## Adjusting the strain along [001] under uniaxial stress to reach a set volume per atom in CoNiRu2Si8 (Cm)

We sought the strain along [001] under uniaxial stress at which the volume per atom of CoNiRu2Si8 (Cm) reaches 13.869 Å³ to within 0.007 Å³, using PET-OMat-S calculations in UPET 0.3.1. Runs are available at -3, -2, -1 and 0 % and at no other settings.

At -1 %, the initial run gave a value of 13.850 Å³.

The next setting, 0 %, was selected on physical grounds: the value so far was too low, and stretching a crystal usually gives it more volume. This run gave 13.884 Å³. No setting met the tolerance. The target of 13.869 Å³ lies between the results for -1 % and 0 %, which are neighbouring settings, but neither result is close enough. The nearer of the two is 0 %, with 13.884 Å³, and linear interpolation between them places the target at about -0.4 %.